The question is at which strain along [100] under uniaxial stress the volume per atom of LaTaO4 (P2_1/c) reaches 14.003 Å³, within 0.010 Å³. Calculations with PET-OMat-S in UPET 0.3.1 answer it. Runs are available only at -1.5, -0.75, 0, +0.75 and +1.5 %.

The search starts at 0 %. The result is 13.948 Å³. So far the result is too low. Because stretching a crystal usually gives it more volume, the search moved to +0.75 %. That run gave 14.010 Å³.

This is within the tolerance of the target, so the search stops. Interpolation between the runs puts an exact 14.003 Å³ at about +0.665 %.